## Search among crystals of space group P4mm for a target density

To find which of 11 crystals of space group P4mm reaches a density of 6.41 g/cm³ within 0.30 g/cm³, we ran PBEsol calculations in VASP, one candidate at a time. Each candidate's mean atomic mass was available before the search:

<table>
<tr><th>candidate</th><th>mean atomic mass (u)</th></tr>
<tr><td>HfTiCu3</td><td>83.40</td></tr>
<tr><td>Hf3Nb3CN5</td><td>74.69</td></tr>
<tr><td>NaTi2BiO6</td><td>42.37</td></tr>
<tr><td>Zn3Se2</td><td>70.82</td></tr>
<tr><td>PtGeSeS</td><td>94.69</td></tr>
<tr><td>TiNiPtRu</td><td>100.68</td></tr>
<tr><td>CrSbO3</td><td>44.35</td></tr>
<tr><td>Co3Ni3Pt2</td><td>92.88</td></tr>
<tr><td>CoPtRhRu</td><td>114.50</td></tr>
<tr><td>Fe2Co2NiPt</td><td>80.55</td></tr>
<tr><td>MnFeNi3Pd3</td><td>75.77</td></tr>
</table>

For crystals of space group P4mm, earlier results indicated that the density is mostly higher where the mean atomic mass is higher. The choice was guided by this.

We started with CoPtRhRu, which gave 14.55 g/cm³. The value was above the target. We moved to a lower mean atomic mass and took CrSbO3 (44.35 u), which gave 6.37 g/cm³. The result was within the tolerance, and the search ended with this crystal.